Here is the question. At which pressure does the mean nearest-neighbour distance of ZrTi5 (P-6m2) reach 2.720 Å, within 0.006 Å? We answer it with PBEsol calculations in GPAW. The catch is that runs exist for 0, 5, 10 and 20 GPa and for nothing in between.

We start at 0 GPa. The result is 2.835 Å. Right now we are too high. From physics, pressure usually brings the atoms closer together. So the next run should use 10 GPa. That run gives 2.769 Å.

Draw a straight line through the last two runs. It hits the target at about 17.4 GPa. The nearest setting we can use is 20 GPa, and it gives 2.718 Å. That is close enough to the target. The search took three runs.

Every run described above is in the next table. The rows follow the order of the runs.

| pressure (GPa) | mean nearest-neighbour distance (Å) |
|---|---|
| 0 | 2.835 |
| 10 | 2.769 |
| 20 | 2.718 |